For AlIn4As2P3 (Cm), runs with LDA in VASP were used to locate the share of As replaced by Sb that gives a lattice parameter a of 7.259 Å ± 0.003 Å. Calculations are available only at the following settings: 0, 25, 50, 75 and 100 %.

The first run, at 0 %, gives 7.132 Å. A value that is too low at the outermost setting leaves only one direction open. This was the outcome of the first run, and the search continued with 25 %, which gave 7.204 Å. A straight line through the last two runs reaches the target at about 44 %. The nearest available setting is 50 %, which gives 7.251 Å. The change was in the correct direction but too small, so the search continues to 75 %, which gives 7.258 Å. This value lies within the tolerance of the target, and the search stops after four runs.